## Crystals that contain oxygen screened for minimum direct gap

I used G0W0@PBE in VASP 6.6.1 to find which of 11 crystals that contain oxygen reaches a minimum direct gap of 9.4 eV. The tolerance was 0.2 eV, and each run covered one candidate. The crystal structures had been relaxed beforehand with PBEsol, a different method from the one used here. Below is the mean atomic mass of each candidate, known before the search.

```
candidate           mean atomic mass (u)
SnSiO4 (Cmmm)                         35
LiTa2AuO6 (R3)                        66
B3BiO6 (C2)                           34
ZrSnO4 (I-4m2)                        46
MgTiBi2O6 (R-3)                       59
ZnBe3O4 (I-42m)                       20
Ba2LiReO6 (Fm-3m)                     56
ScTaPb2O6 (P4/mmm)                    74
Ba2ZrSnO6 (Fm-3m)                     58
LiBe2BO3F2 (R32)                      14
ZrHfO4 (C2)                           56
```

Among crystals that contain oxygen, a higher mean atomic mass mostly goes with a smaller minimum direct gap. That is what earlier results show. It guided my choice here.

I started with Ba2ZrSnO6, which gives 6.0 eV. Too low, so I picked ZnBe3O4, whose mean atomic mass is lower at 20 u. Its result is 6.8 eV. The value is too low. Next came LiBe2BO3F2, with a lower mean atomic mass of 14 u. That gives 9.3 eV. The answer is LiBe2BO3F2, at 9.3 eV.